Calculations with SevenNet-0 in SevenNet 0.13.0 are used to find the pressure at which Hf3Nb3Al2C4 (P3m1) has a volume per atom of 14.44 Å³, within 0.03 Å³. Runs are available only at the following settings: 0, 2, 4, 6 and 8 GPa.

The search starts at 0 GPa, where the result is 14.61 Å³.

The result is too high, and because pressure lowers the volume per atom, the search moves to 2 GPa. This run gives 14.44 Å³.

With this result inside the tolerance, the workflow finishes after two runs.